### Identifying a crystal with a required formation energy among crystals that contain strontium

Which of 15 crystals that contain strontium has a formation energy of -2.759 eV/atom within 0.100 eV/atom? To answer this, candidates were calculated one after another using r2SCAN as implemented in GPAW.

The candidates and their known mean atomic mass are as follows.

| candidate | structure | mean atomic mass (u) |
|---|---|---|
| BaSrH3Se6N | P-62c | 59.7 |
| SrGa2Pd2 | I4/mmm | 88.0 |
| SrMnSbF | P4/nmm | 70.8 |
| SrHfSb2 | R-3m | 127.4 |
| SrPbPBr | Pmm2 | 101.4 |
| Sr2AuP | Cmcm | 100.8 |
| BaSrZnP2 | Cmc2_1 | 70.5 |
| Na2SrSnS4 | I-42m | 47.6 |
| BaSrZr2O6 | Cmcm | 50.3 |
| NaSrHfNbO6 | F-43m | 47.8 |
| Sr2TaSnO6 | P4/mmm | 57.1 |
| BaSrScNbO6 | R3 | 45.9 |
| Cs5Sr2Bi3 | I4/mmm | 146.7 |
| CsSrNbWO6 | F-43m | 59.3 |
| Sr2MnO3 | C2/c | 46.4 |

Previous results for crystals that contain strontium show a general tendency for the formation energy to be higher when the mean atomic mass is higher, and candidates were chosen with this in mind. Starting with Sr2AuP, the calculated formation energy is -0.974 eV/atom. This is too high, so a crystal with a lower mean atomic mass was chosen next: NaSrHfNbO6, with a mean atomic mass of 47.8 u. It gives -3.183 eV/atom. The last two results, connected by a straight line, point to a mean atomic mass of around 58.0 u. Of those remaining, Sr2TaSnO6 lies nearest at 57.1 u and yields -2.761 eV/atom. This is the crystal sought, identified after three runs.